Which of the crystals that contain zinc has the volume per atom we want?

In this exercise I search 13 crystals that contain zinc for a volume per atom of 21.2 Å³, within 0.8 Å³, calculating one candidate at a time with HSE06 in the unnamed plane-wave code. The mean atomic mass of each candidate is already known and listed below.

| candidate | structure | mean atomic mass (u) |
|---|---|---|
| Ba3ZnN2O | P4/mmm | 74.5 |
| LaZnSi | P6_3/mmc | 77.5 |
| Y3Zn2Au | P4/mmm | 99.1 |
| Zn3CdHg2O6 | Cm | 67.1 |
| ZnCu2PbS4 | I-42m | 66.0 |
| MgZn2Hg2Te5 | I-4m2 | 119.4 |
| ZnHgSe2 | Pna2_1 | 106.0 |
| SrZnO2 | Pnma | 46.2 |
| Zn2GeSnAs4 | I-4 | 77.7 |
| ZnCd4Te4Se | R3m | 110.4 |
| La2MnZnO6 | R-3 | 49.4 |
| ZnGeP2 | I-42d | 50.0 |
| LaZnAl | P-6m2 | 77.1 |

In earlier results for crystals that contain zinc, the mean atomic mass and the volume per atom mostly rise together: a higher mean atomic mass usually means a larger volume per atom. I let this guide the search.

1. I begin the search with LaZnAl and obtain 24.1 Å³.
2. I need a lower value, so I go to a crystal with a lower mean atomic mass. For ZnCu2PbS4, with 66.0 u, I get 20.8 Å³.

With this result I have found the crystal I was looking for.